### Finding a set band gap among crystals of three elements

Question: which of 11 crystals of three elements has a band gap of 1.85 eV, within 0.20 eV? The band gap is calculated with HSE06@PBE in GPAW, one candidate at a time. The calculations use structures relaxed beforehand with PBE.

The mean atomic mass of each candidate is already known:

\begin{tabular}{lrr}
\hline
candidate & structure & mean atomic mass (u) \\
\hline
YAl3O6 & R3 & 26.6 \\
ZrGeO4 & P2/c & 38.0 \\
Mg2SnO4 & spinel & 33.0 \\
Cs4Sb3P3 & Cm & 99.0 \\
ZrGe2O6 & Immm & 36.9 \\
Al8As5P3 & Cm & 42.7 \\
Hf2SN2 & P-3m1 & 83.4 \\
Mg3CdF8 & Pm-3m & 28.1 \\
Zn2As3I & C2/c & 80.4 \\
SrMgF4 & P4/mmm & 31.3 \\
Cs3Sb2Br9 & P-3m1 & 97.2 \\
\hline
\end{tabular}

For crystals of three elements, earlier results indicate that the band gap is mostly smaller where the mean atomic mass is higher. The search uses this to decide which candidate to try.

Run 1 is Mg3CdF8. Its band gap comes out as 6.66 eV.

That is too high. So the next candidate has a higher mean atomic mass: Hf2SN2, with 83.4 u. It gives 1.90 eV.

This is the crystal searched for. The search ends.